**Finding the biaxial strain in the (110) plane at which NaCuSe (P4/nmm) reaches a given volume per atom**

We seek the biaxial strain in the (110) plane at which NaCuSe (P4/nmm) has a volume per atom of 19.86 Å³. A deviation of 0.02 Å³ is accepted. The volume per atom is calculated with PBE, using GPAW 26.7.0. Only the settings 0, +0.8, +1.6 and +2.4 % can be computed. Values between them are not available.

At +0.8 %, the starting point, the value is 19.53 Å³.

The current value is too low. We recall that stretching a crystal usually gives it more volume. This points to +1.6 % as the next setting, and the calculation gives 19.70 Å³.

A linear estimate from the last two results points to about +2.35 %. We take the closest setting, +2.4 %, and obtain 19.87 Å³.

The target of 19.86 Å³ is thus met. The search required three runs.

For reference, the runs are listed below in the order in which they were made.

```
strain (%)  volume per atom (Å³)
0.8                        19.53
1.6                        19.70
2.4                        19.87
```